The aim was to find which of 9 crystals of space group P4/mmm has a lattice parameter a of 3.520 Å to within 0.020 Å. Candidates were calculated one after another with the unnamed plane-wave code at the HSEsol level.

For each candidate, the mean atomic mass is already known and is given in the table below.

```
candidate	mean atomic mass (u)
GaNi5P	56
GaRh5P	88
GaAu5P	155
MgCdS2	50
CdSnS2	74
GaPd5P	90
CuPd2Sn	99
Ca2Ni2O5	31
Ti3Co2Cu	54
```

For crystals of space group P4/mmm, earlier results indicate that the lattice parameter a is mostly larger when the mean atomic mass is higher. This relation was applied in selecting the candidates.

For GaPd5P, the first candidate, the lattice parameter a was calculated as 3.854 Å.

Since the value exceeded the target, GaNi5P, with a lower mean atomic mass of 56 u, was calculated next, yielding 3.532 Å.

This crystal matches the target of 3.520 Å within the tolerance and was accordingly taken as the result of the search.